The aim of this series is to determine at which strain along [111] under uniaxial stress the volume per atom of Ti3Sn (Cu3Au type) reaches 17.40 Å³, within 0.01 Å³. Calculations with vdW-DF-cx in VASP 6.6.1 are used to answer this. Only the settings -0.5, 0, +0.5 and +1 % are open to calculation in the present work.

The initial run was made at 0 % and produced 17.44 Å³.

The value obtained so far is too high. Since stretching a crystal usually gives it more volume, the next run was made at -0.5 %, which gives 17.38 Å³. The search ends without a setting that satisfies the tolerance. The target of 17.40 Å³ falls between the results for the adjacent settings -0.5 % and 0 %, and both remain outside the tolerance. Of these, -0.5 % comes closest, giving 17.38 Å³. A straight line between the two results would reach the target at about -0.33 %.